Which of 13 films that contain gallium has an ionisation energy of 5.52 eV, within 0.09 eV? We calculate the ionisation energy for one candidate at a time with HSE06@PBE in GPAW. The structures were relaxed beforehand with PBEsol. The band gap of every candidate is known from earlier calculations. The table lists them.

\begin{tabular}{lrrr}
\hline
candidate & crystal structure & film & band gap (eV) \\
\hline
Li2AlGaO4(010) & C2/m & 5.7 Å & 4.733 \\
AlGaSbP(11-20) & – & 8 Å, Sb at the surface & 0.664 \\
Y3GaO6(0001) & – & 10 Å, Ga at the surface & 5.523 \\
GaIn2P3(11-20) & P3m1 & 6.1 Å & 1.167 \\
GaBN2(11-20) & R3m & 8.6 Å & 3.373 \\
AlGa3SbAs3(010) & Cm & 6.1 Å & 0.643 \\
GaAs(110) & zinc blende & 16.1 Å & 1.476 \\
Ga4Sb2AsP(010) & Cm & 8.3 Å & 1.361 \\
GaInP2(11-20) & R3m & 7.9 Å & 1.491 \\
GaInS3(11-20) & R3c & 12.7 Å & 2.438 \\
AlGaIn2P4(010) & Cm & 8.0 Å & 2.399 \\
Ga3NO3(0001) & P6\_3/m & 6.2 Å & 3.011 \\
Al2Ga2P3Cl3(100) & – & 10 Å, P at the surface & 2.067 \\
\hline
\end{tabular}

Earlier results for films that contain gallium link the two properties: a larger band gap usually means a higher ionisation energy. We use this to choose.

GaAs(110) is tried first. Its ionisation energy is 5.25 eV. Since the value is too low, the next candidate has a larger band gap. That is Al2Ga2P3Cl3(100), with 2.067 eV. Its result is 5.96 eV. Assuming a straight line through the last two results, the target lies at a band gap of about 1.701 eV. We pick GaInP2(11-20), whose band gap of 1.491 eV is closest, and get 5.36 eV. After three runs, no crystal reached the target of 5.52 eV. The results and the search rule point to a band gap between 1.491 eV and 2.067 eV. None of the untried candidates falls there. The closest was GaInP2(11-20), with 5.36 eV.